We search among 12 crystals that contain phosphorus for one with a minimum direct gap of 0.471 eV within 0.080 eV, computing one candidate after the other with PBE+D3 in Quantum ESPRESSO. The structures come from a prior relaxation with PBE.

We start from the known mean atomic mass of all candidates:

| candidate | structure | mean atomic mass (u) |
|---|---|---|
| InP | zinc blende | 73 |
| InBP2 | P-4m2 | 47 |
| BaPI | Cc | 98 |
| InPS4 | I-4 | 46 |
| Al2AsP | P3m1 | 40 |
| ZnAgP2HO7 | P-1 | 29 |
| Al4AsP3 | Cm | 34 |
| AlIn3P4 | Pmm2 | 62 |
| AlB2P3 | P3m1 | 24 |
| AlGaIn2AsP3 | Pmm2 | 62 |
| MgSiP2 | Pna2_1 | 29 |
| Ga2PCl | Pmn2_1 | 51 |

We let earlier results guide the choice: for crystals that contain phosphorus, the minimum direct gap is mostly smaller where the mean atomic mass is higher.

1. The search begins with MgSiP2 and obtains 1.960 eV.
2. Too high, so we turn to a higher mean atomic mass and pick InP (73 u). The result is 0.423 eV.

With this the target 0.471 eV is reached, and this crystal is our answer. The search uses two runs.